**Matching a desired refractive index within crystals of space group C2/c**

The aim is to identify, from 12 crystals of space group C2/c, a crystal whose refractive index equals 2.316 with a tolerance of 0.030. Candidates are calculated one after another with PBEsol in VASP 6.6.1.

Previously computed values of the minimum direct gap are collected for all candidates in the following table.

```
candidate,minimum direct gap (eV)
Li2TiO3,2.5
Al2O3,4.6
Li2HfO3,4.4
LiMgBO3,4.6
LuTaO4,4.0
Cd2P3I,1.5
KSbS2,1.4
SrC2S2N2,3.7
CsLuC2O6,4.6
Na3BS3,2.6
SbO2,2.3
LiNbO3,3.7
```

For crystals of space group C2/c, earlier data suggest that the refractive index is mostly lower where the minimum direct gap is larger, which is used to direct the search. For the first candidate, Li2HfO3, the calculated refractive index is 1.998. Since the result lies below the target, the next candidate should have a smaller minimum direct gap. The choice is SrC2S2N2 (3.7 eV), giving 1.892. The result for SrC2S2N2 moved away from the target, contrary to the rule of thumb, indicating that the minimum direct gap alone does not determine the outcome. The search therefore continues. With the value too low, a smaller minimum direct gap is sought, and Na3BS3 (2.6 eV) is selected. It returns 1.952. The result is below the target, so Cd2P3I, with a smaller minimum direct gap of 1.5 eV, is calculated next and gives 3.328. A linear estimate based on the two latest results gives a minimum direct gap of about 2.3 eV. The closest remaining crystal, SbO2 (2.3 eV), yields 2.330. As this matches the target within the tolerance, the crystal sought has been found and the search terminates.